One candidate at a time, PBE calculations in SIESTA give the band gap of 12 crystals that contain boron, with the aim of reaching 2.2 eV within 0.1 eV. The table below gives the known mean atomic mass of each candidate.

```
candidate,structure,mean atomic mass (u)
GaBSb2,R3m,81
B3Sb2As,I-4m2,58
Al2GaBN4,P3m1,24
In2BSb2P,I-4m2,86
Sr2BIN2,R-3m,57
Sc4GaB2N7,Cm,26
CoAuB2,Amm2,69
ScAlBN3,P3m1,21
LiAgB2C2,P-3m1,27
AlBP2,R3m,25
Sc5BN6,P3m1,27
B2SbN,R3m,39
```

Since earlier results for crystals that contain boron show that those with a higher mean atomic mass mostly have a smaller band gap, the mean atomic mass of each candidate offered a guide to where its band gap would lie.

AlBP2 is calculated first. Its band gap is 0.6 eV. The result lies below the target. The next candidate therefore has a lower mean atomic mass: ScAlBN3, at 21 u, which gives 2.2 eV. The target of 2.2 eV is met by ScAlBN3, with 2.2 eV, after two runs.